### A screen of crystals that contain nitrogen by bulk modulus

To find a crystal with a bulk modulus of 249 GPa, within 6 GPa, candidates from a set of 11 crystals that contain nitrogen are calculated one by one. The calculations use PET-MAD-S 1.6 in UPET. Earlier calculations give the volume per atom for every candidate, as shown in the following table.

```
candidate           volume per atom (Å³)
Zr5HfN6 (Cm)                        11.9
Hf2Ge3SnN8 (Pm)                     14.5
Zr3Hf2TiN6 (Cm)                     11.6
Ta2WCN2 (P3m1)                      10.7
ZrNb4C2N3 (R-3m)                    11.4
InN (rock salt)                     12.6
Ga5AsPN3 (Cm)                       14.8
NbN (rock salt)                     10.8
Sc4GaN5 (I4/m)                      11.0
Al5GaIn2As5N3 (Pm)                  18.4
In2BAs2N (P3m1)                     18.8
```

Among crystals that contain nitrogen, earlier results suggest that the bulk modulus mostly falls as the volume per atom rises. The search uses this to choose the next candidate.

First, Ta2WCN2 is calculated. Its bulk modulus is 281 GPa. That is above the target. The next candidate therefore has a larger volume per atom: Zr3Hf2TiN6, at 11.6 Å³, which gives 216 GPa. Drawing a straight line through the last two points gives a volume per atom of roughly 11.1 Å³ for the target, and the nearest remaining candidate, Sc4GaN5 (11.0 Å³), yields 198 GPa. The result for Sc4GaN5 moved away from the target, against the rule of thumb. So the volume per atom is not all that counts, and the search continues. To bring the result up, the search picks a crystal with a smaller volume per atom: NbN (10.8 Å³). It gives 251 GPa. This is the crystal that was looked for, found after four runs.